Identification of a crystal of prescribed mean nearest-neighbour distance among crystals that contain oxygen

Calculations with vdW-DF3-opt2 in Quantum ESPRESSO were performed for one candidate at a time, in order to identify among 12 crystals that contain oxygen one whose mean nearest-neighbour distance is 1.9566 Å, within 0.0300 Å. The candidates are listed below together with their known mean atomic mass.

| candidate | mean atomic mass (u) |
|---|---|
| BaSr3CaO5 (Cm) | 52.03 |
| ScAgO2 (P6_3/mmc) | 46.21 |
| InAgO2 (P6_3/mmc) | 63.67 |
| MgMoO4 (I4_1/a) | 30.71 |
| Ge2As2O (Cmc2_1) | 62.22 |
| Ba3Zr2HfO9 (P-3m1) | 61.13 |
| SO2 (Aea2) | 21.35 |
| Cu2O (Pn-3m) | 47.70 |
| La3MgO (Pm-3m) | 91.41 |
| HfO2 (P2_1/c) | 70.16 |
| IrO2 (rutile) | 74.74 |
| RuO2 (rutile) | 44.36 |

Earlier results for crystals that contain oxygen show that those with a higher mean atomic mass mostly have a larger mean nearest-neighbour distance. This relation was used to guide the choice of candidates. First, SO2 was calculated, yielding a mean nearest-neighbour distance of 1.4569 Å. Too low a result led to the choice of a crystal with a higher mean atomic mass, namely BaSr3CaO5 (52.03 u), which yielded 2.4706 Å. Drawing a straight line through the last two results gives a mean atomic mass of about 36.47 u. Calculation of MgMoO4, the nearest remaining candidate at 30.71 u, yielded 1.8645 Å. As the value fell short of the target, RuO2, whose mean atomic mass is higher at 44.36 u, was calculated next and gave 1.9433 Å. Since the result corresponds to the target of 1.9566 Å, this crystal was taken as the one sought.